Crystals of three elements: selection by density of states near the Fermi level

Calculations with PBEsol in ABINIT 10.8.3 are made for one candidate after another, to find which of 9 crystals of three elements has a density of states near the Fermi level of 0.503 states/eV per atom within 0.020 states/eV per atom.

Earlier calculations give the mean nearest-neighbour distance of each candidate, listed below.

| candidate | structure | mean nearest-neighbour distance (Å) |
|---|---|---|
| NbAlC2 | P-6m2 | 2.1759 |
| HfTaN2 | P-6m2 | 2.2055 |
| ScRuGe | P-62m | 2.5802 |
| Zr5C2N3 | P-6m2 | 2.3144 |
| WMoC2 | P-6m2 | 2.1860 |
| TaNb2W | F-43m | 2.8043 |
| YPd2Si2 | I4/mmm | 2.5253 |
| TaVN2 | P-6m2 | 2.1125 |
| Hf2TaC3 | P-3m1 | 2.2612 |

Within crystals of three elements, earlier data show that crystals with a larger mean nearest-neighbour distance mostly also have a higher density of states near the Fermi level. This is used to direct the search.

1. Starting with HfTaN2, the result is 0.321 states/eV per atom.
2. The value lies below the target. The next candidate has a larger mean nearest-neighbour distance: Zr5C2N3, at 2.3144 Å, which gives 0.512 states/eV per atom.

This crystal is the one sought, and the search ends here.